This search goes through 10 crystals that contain barium looking for a Young's modulus of 79 GPa, within 6 GPa. We run PBEsol in VASP on one candidate at a time.

The table below collects the mean nearest-neighbour distance of each candidate, taken from earlier calculations.

<table>
<tr><th>candidate</th><th>structure</th><th>mean nearest-neighbour distance (Å)</th></tr>
<tr><td>Ba2HfO4</td><td>I4/mmm</td><td>2.24</td></tr>
<tr><td>BaTe</td><td>rock salt</td><td>3.48</td></tr>
<tr><td>BaCd3F8</td><td>Pm-3m</td><td>2.39</td></tr>
<tr><td>BaSrNbAlO6</td><td>F-43m</td><td>2.11</td></tr>
<tr><td>BaTiS3</td><td>P4mm</td><td>2.53</td></tr>
<tr><td>Ba2NbFeO6</td><td>Fm-3m</td><td>2.17</td></tr>
<tr><td>BaSrMg4Sb4</td><td>C2/m</td><td>2.98</td></tr>
<tr><td>Ba2TeSe</td><td>P4/mmm</td><td>3.38</td></tr>
<tr><td>BaTi2SnO6</td><td>Pmm2</td><td>2.00</td></tr>
<tr><td>Ba2FeWO6</td><td>Fm-3m</td><td>2.14</td></tr>
</table>

Among crystals that contain barium, a larger mean nearest-neighbour distance has mostly gone with a lower Young's modulus in earlier results, so that is our guide here.

We began with Ba2FeWO6, whose Young's modulus comes out at 192 GPa.

Too high. Going to a larger mean nearest-neighbour distance, we tried BaSrMg4Sb4 (2.98 Å) and got 64 GPa.

Too low. Going to a smaller mean nearest-neighbour distance, we tried BaTiS3 (2.53 Å) and got 95 GPa.

The search ends here without a match. Going by the results so far and the rule that guided the search, the crystal we want should have a mean nearest-neighbour distance between 2.53 Å and 2.98 Å, but none of the untried candidates falls in that range. The closest result came from BaSrMg4Sb4, at 64 GPa.